Tuning the effective hole mass of AlGaIn2O6 (R3) by strain along [0001] under uniaxial stress

The task is to locate the strain along [0001] under uniaxial stress at which AlGaIn2O6 (R3) reaches an effective hole mass of 2.049 mₑ, with a tolerance of 0.005 mₑ. Calculations were done with mBJ in VASP. Relaxation of the crystal structures had been carried out with PBEsol beforehand. Only the following settings can be checked: -1, 0, +1 and +2 %.

Run 1 was made at +1 % and gave 2.071 mₑ. A second point is needed to find the direction, as the value is too high. At 0 % it is 2.132 mₑ. Wrong direction. Moving to +2 %, on the other side, gives 2.048 mₑ. That is within tolerance of the target, so the search stops here.